To determine at which biaxial strain in the (010) plane the density of WMo3Te8 (Imm2) comes to 7.919 g/cm³ (within 0.010 g/cm³), we performed a series of r2SCAN+rVV10 calculations with VASP 6.6.1. Runs can be carried out only at -0.75, 0, +0.75 and +1.5 %, with no intermediate settings.

Starting at -0.75 %, we obtain 8.096 g/cm³. So far the value is too high. It is known that stretching a crystal usually lowers its density, and the search therefore continues with +0.75 %, for which we obtain 7.919 g/cm³. Since this is within the tolerance, the search is complete after two runs.